## Adjusting the Fermi velocity of Ti3Zn (Pmm2) by varying the biaxial strain in the (001) plane

We wish to determine the biaxial strain in the (001) plane that brings the Fermi velocity of Ti3Zn (Pmm2) to 1.49 ×10⁵ m/s, to within 0.01 ×10⁵ m/s. The calculations are made in VASP with PBEsol. The calculations can be carried out only at the following settings: -1.5, -0.75, 0, +0.75 and +1.5 %.

We begin at 0 % and obtain 1.52 ×10⁵ m/s. The result exceeds the target. With only one point, the right direction is unknown, so a second calculation follows at +1.5 %. It gives 1.47 ×10⁵ m/s.

Assuming a straight line through the two most recent points, we expect the target at about +0.90 %. The run at +0.75 %, the nearest available setting, gives 1.49 ×10⁵ m/s. The result meets the target of 1.49 ×10⁵ m/s within the tolerance, and no further runs are needed.

The table below lists all the runs described above, in the order in which they were carried out.

| strain (%) | mean Fermi velocity (×10⁵ m/s) |
|---|---|
| 0 | 1.52 |
| 1.5 | 1.47 |
| 0.75 | 1.49 |